### The volume per atom of crystals of space group F-43m and a search for a chosen value

The question here was which of the 8 crystals of space group F-43m reaches a volume per atom of 21.59 Å³ to within 0.70 Å³. I used MS2 in VASP and calculated the candidates one after the other. The candidates and their known mean atomic mass are given in the following table.

| candidate | mean atomic mass (u) |
|---|---|
| KNaNiF6 | 26 |
| NaNdMgHg | 98 |
| Al5AgSe8 | 62 |
| Mg2AlTl | 70 |
| AlNiCuAg | 64 |
| K2GaBO4 | 28 |
| KNdMgHg | 102 |
| RbNdMgHg | 114 |

Since earlier results for crystals of space group F-43m show that a higher mean atomic mass mostly means a larger volume per atom, I used the mean atomic mass to decide where to look next.

For K2GaBO4, the first candidate, I got a volume per atom of 13.40 Å³.

Because the result was too low, I looked for a higher mean atomic mass and chose Al5AgSe8 at 62 u. I got 21.59 Å³.

This crystal matches the target of 21.59 Å³ within the tolerance, which ended my search.